To identify which of 10 crystals that contain sulfur had a maximum zone-centre phonon frequency without LO shift of 670.5 cm⁻¹ within 4.0 cm⁻¹, the candidates were calculated individually with LDA in SIESTA.

The table below gives the mean nearest-neighbour distance of every candidate, as known from previous calculations.

| candidate | mean nearest-neighbour distance (Å) |
|---|---|
| Cd2PbSeS2 (P3m1) | 2.5865 |
| BaSiSO6 (F-43m) | 1.8531 |
| HgS (wurtzite) | 2.4974 |
| ZrSnS4 (P2/m) | 2.5461 |
| NaCrS2 (R-3m) | 2.4770 |
| Zn2SeS (R3m) | 2.3386 |
| TaMoS4 (Pmmn) | 2.4060 |
| Na2Li2SeS (R3m) | 2.6534 |
| Nb3ReS8 (R3m) | 2.4046 |
| W2Te2SeS (P3m1) | 2.5579 |

Among crystals that contain sulfur, a larger mean nearest-neighbour distance had been found mostly to go with a lower maximum zone-centre phonon frequency without LO shift in earlier results. The search made use of this trend. The first calculation, for Cd2PbSeS2, yielded 275.8 cm⁻¹. The value lay below the target, so the search moved to a smaller mean nearest-neighbour distance. For Zn2SeS, with 2.3386 Å, the calculation gave 318.5 cm⁻¹. To raise the result, a candidate with a smaller mean nearest-neighbour distance was selected, namely BaSiSO6 (1.8531 Å). It gave 668.6 cm⁻¹. This result identified the crystal that had been sought, after three runs.